Calculations with r2SCAN in VASP 6.6.1, one candidate at a time, are to find which of 12 crystals of four elements has a bulk modulus of 75.80 GPa within 5.00 GPa. The following table gives, for each candidate, the mean nearest-neighbour distance obtained in earlier calculations.

| candidate | structure | mean nearest-neighbour distance (Å) |
|---|---|---|
| Sr2LuFeO6 | Fm-3m | 2.074 |
| Mg2BiSb3O12 | Cmm2 | 1.998 |
| Mg2TaSb3O12 | Cmm2 | 1.988 |
| MgGeSbAs | I2_12_12_1 | 2.555 |
| In3SbAsP | Cm | 2.622 |
| Al4GaAs3N2 | I-4m2 | 2.214 |
| AlInBiP | Pmm2 | 2.558 |
| CsMg4As2P | P4/mmm | 2.779 |
| Al4SbAs2P | Pmm2 | 2.445 |
| GaIn2AsP2 | I-4m2 | 2.492 |
| Ba2YBiO6 | Fm-3m | 2.296 |
| Cd4TeSeS2 | Pm | 2.599 |

The choice is guided by earlier results for crystals of four elements, in which the bulk modulus is mostly lower where the mean nearest-neighbour distance is larger.

Starting with Mg2BiSb3O12, the result is 177.35 GPa.

Since the result is too high, GaIn2AsP2 is taken next, with its larger mean nearest-neighbour distance of 2.492 Å. It gives 69.60 GPa.

A straight line through the two latest results suggests a mean nearest-neighbour distance near 2.464 Å. The remaining crystal closest to it is Al4SbAs2P (2.445 Å), with a result of 73.26 GPa.

The result meets the target of 75.80 GPa within the tolerance, so this is the crystal sought.